Search over pressure for TiH2 (fluorite). Goal: volume per atom 6.83 Å³ ± 0.01 Å³. Each run uses SCAN in GPAW 26.7.0. Runs are available only at 0, 1.5, 3, 4.5 and 6 GPa.

Run 1 at 0 GPa yields 7.08 Å³. Pressure lowers the volume per atom. With the value too high, the next run uses 3 GPa and gives 6.95 Å³. A straight line through the last two runs reaches the target at about 5.8 GPa. The nearest available setting, 6 GPa, gives 6.83 Å³. The target is 6.83 Å³, and this result is within tolerance. The search ends after three runs.

The table gives every run in chronological order.

```
pressure (GPa)  volume per atom (Å³)
0                               7.08
3                               6.95
6                               6.83
```